For SiS2 (P2_1/c), which pressure gives a band gap of 3.06 eV within 0.05 eV? Calculations with r2SCAN+D3(BJ) in the unnamed code answer this. The calculations cover 0, 2, 4 and 8 GPa. No other settings are available.

We begin at 0 GPa and get 3.41 eV. Run one was made at an extreme setting and came out too high. That leaves settings on one side only. 4 GPa is next, with a result of 2.86 eV. A straight line through the last two runs reaches the target at about 2.5 GPa. The nearest available setting is 2 GPa. It gives 3.08 eV. This falls within the tolerance, and the search is done.